# Which biaxial strain in the (11-20) plane gives MgO (wurtzite) the density I wanted

To find the biaxial strain in the (11-20) plane that brings the density of MgO (wurtzite) to 2.871 g/cm³ (within 0.008 g/cm³), I ran a series of PBEsol calculations in VASP. The only settings I can do runs at are -3, -1.5, 0, +1.5 and +3 %.

My first run was at +1.5 %, which gives 2.786 g/cm³.
So far the value is too low. We know that stretching a crystal usually lowers its density, so the next setting I tried was -1.5 %. It gave 2.867 g/cm³.
That is within the tolerance, so I stopped there.